The search covers 10 crystals that contain aluminium. Target: a minimum direct gap of 1.7 eV, tolerance 0.1 eV. Each candidate is calculated separately with PBE0@PBE in GPAW 26.7.0. Before these calculations, all structures had been relaxed with PBEsol. The candidates and their known mean atomic mass values are as follows.

| candidate | structure | mean atomic mass (u) |
|---|---|---|
| Al2Ga3InN6 | Cm | 38.5 |
| Al8Sb4AsP3 | R3m | 54.4 |
| Al2InN3 | Cm | 35.1 |
| SrAlSiH | P3m1 | 35.9 |
| Al3InAs4 | Amm2 | 61.9 |
| Al2GaP3 | C222 | 36.1 |
| MgAl2S4 | spinel | 29.5 |
| AlBPN | R3m | 20.7 |
| Al2B3N5 | C2 | 15.6 |
| AlGa2InS6 | Cm | 47.4 |

For crystals that contain aluminium, earlier results show that those with a higher mean atomic mass mostly have a smaller minimum direct gap. The next candidate is chosen on this basis.

First run: Al2Ga3InN6, giving 3.7 eV. The result is above the target, so the next candidate has a higher mean atomic mass: Al8Sb4AsP3, at 54.4 u. It gives 1.7 eV. This crystal satisfies the requirement, so no further candidates are checked. Total: two runs.